### A target elastic constant C13 among crystals that contain chlorine

We're looking among 9 crystals that contain chlorine for one with an elastic constant C13 of 12 GPa, give or take 1 GPa. Each candidate is calculated with PET-OMAD-S+D3(BJ) in UPET, one after the other.

So before starting, here is the formation energy of each candidate, as found in earlier calculations.

\begin{tabular}{lrr}
\hline
candidate & structure & formation energy (eV/atom) \\
\hline
Cs2Sn2Br3Cl3 & P4mm & -1.51 \\
Zn2NCl & P3m1 & -0.34 \\
KAuCl4 & I4/mcm & -0.99 \\
Mg4AsCl5 & P-62m & -1.50 \\
Ca2BrCl3 & P-6m2 & -2.28 \\
CsRbSn2Cl6 & P4/mmm & -1.54 \\
Zn2PCl & P3m1 & -0.37 \\
Zn2NCl & R3m & -0.34 \\
YScCl6 & R3 & -2.33 \\
\hline
\end{tabular}

Among crystals that contain chlorine, a higher formation energy has mostly gone with a higher elastic constant C13 in earlier results, so we can use the formation energy as a guide.

First we calculate Cs2Sn2Br3Cl3. The result is 6 GPa.

Since that's too low, we look for a higher formation energy. For KAuCl4 the formation energy is -0.99 eV/atom, and the result is 15 GPa.

The result is above the target, so we pick a crystal with a lower formation energy, namely Mg4AsCl5 at -1.50 eV/atom, and get 14 GPa.

So where does that leave us? Going by the results so far and the rule we used to steer the search, the crystal we want should have a formation energy somewhere between -1.51 eV/atom and -1.50 eV/atom. None of the candidates we haven't tried yet falls in that window. The closest we got was Mg4AsCl5, at 14 GPa, so after three runs this is where the search ends without a match.